## Target density within crystals of space group Pm that contain silicon

Goal: find which of 11 crystals of space group Pm that contain silicon has a density of 9.73 g/cm³, within 0.20 g/cm³. The density is calculated for one candidate at a time with LDA in VASP 6.6.1.

For guidance, the known mean atomic mass of all candidates:

```
candidate	mean atomic mass (u)
Si5PbN8	32.8
Zr2SiN4	38.1
Si2GeN4	26.4
Zr2NiPtSi4	68.6
HfTiSiGe	81.8
CoPd3Si3Ge	66.9
Si2Ge4SnPb	84.1
Ni3PdSi3Ge	54.9
ZrHfTa2Si4	93.0
Ni3PdSiGe3	66.1
SiPb2N4	71.2
```

In crystals of space group Pm that contain silicon, mean atomic mass is a useful guide, since earlier results mostly pair a higher mean atomic mass with a higher density. The first candidate is Si2Ge4SnPb. Its density comes out as 5.56 g/cm³. That is below the target, so the next candidate should have a higher mean atomic mass: ZrHfTa2Si4, whose mean atomic mass is 93.0 u. It gives 9.84 g/cm³. That matches the target of 9.73 g/cm³ within the tolerance. Search done after two runs.